# Selecting the share of Cd replaced by Hg for a given volume per atom in Cd3TeSeS (Imm2)

The question considered here is which share of Cd replaced by Hg brings the volume per atom of Cd3TeSeS (Imm2) to 31.145 Å³, to within 0.040 Å³. It is answered by calculations in UPET 0.3.1 with PET-OMat-S. Runs were possible at 0, 33.3, 66.7, 83.3 and 100 % only, and the discussion below is confined to these settings.

As a starting point, the calculation at 0 % gives 30.602 Å³.

The value obtained at the extreme setting used first is too low. This leaves only the settings on one side to be examined, beginning with 66.7 %, for which the calculation gives 31.120 Å³. This meets the target: at 66.7 %, the value is 31.120 Å³, after two runs in total.